### Which of the films with (100) faces has the wanted work function

The aim was to find, among 9 films with (100) faces, one whose work function is 4.323 eV to within 0.030 eV, calculating candidates one after another with optB88-vdW in SIESTA.

Earlier calculations provide the mean nearest-neighbour distance for the candidates, as summarised in the table.

| candidate | crystal structure | film | mean nearest-neighbour distance (Å) |
|---|---|---|---|
| CuAgO(100) | P4_322 | 13.2 Å | 1.9363 |
| SnSb(100) | I-4m2 | 15.1 Å | 3.1178 |
| CdAg2(100) | Immm | 9.1 Å | 2.9063 |
| TiMoSi2(100) | P2_1/m | 9.7 Å | 2.5268 |
| TiVNiGe(100) | Pmn2_1 | 4.2 Å | 2.3917 |
| NiSi(100) | Pnma | 10.3 Å | 2.3017 |
| InAg3(100) | I4/mmm | 8.4 Å | 2.9405 |
| IrTe2(100) | C2/m | 10.1 Å | 2.6462 |
| Ni2SiGe(100) | Pmn2_1 | 10.2 Å | 2.3109 |

The choice is guided by earlier results for films with (100) faces, in which a larger mean nearest-neighbour distance mostly came with a smaller work function.

We started with IrTe2(100), which gives 4.896 eV. Since the result is too high, we chose SnSb(100), whose mean nearest-neighbour distance is larger at 3.1178 Å, and obtained 4.304 eV. With this the target of 4.323 eV is met within the tolerance, and this crystal is the answer.